The task is to find, among 8 crystals that contain cobalt, one with a band gap of 1.915 eV to within 0.070 eV. I run PBE+U in SIESTA for one candidate after another. I took the structures from an earlier relaxation with PBEsol. The candidates and their known mean atomic mass are as follows.

```
candidate	mean atomic mass (u)
NaCoO2 (R-3m)	28.48
MgCoO2 (Pmn2_1)	28.81
La2FeCoO6 (P-1)	48.86
CoO (R3m)	37.47
LiCoO2 (P6_3mc)	24.47
Mg3CoF8 (Cmmm)	23.65
MgZnCo4O8 (F-43m)	32.39
AlCoO3 (R-3)	26.78
```

In earlier results for crystals that contain cobalt, the band gap mostly went down when the mean atomic mass went up. This guides the search.

My first run is for Mg3CoF8, and the result is 3.671 eV. Too high, so I move to a higher mean atomic mass and pick CoO (37.47 u). The result is 0.859 eV. From the last two results, a linear estimate puts the target at a mean atomic mass of about 32.28 u. Among the remaining crystals, MgZnCo4O8 is closest with 32.39 u. It gives 1.930 eV. With this crystal the search is complete after three runs.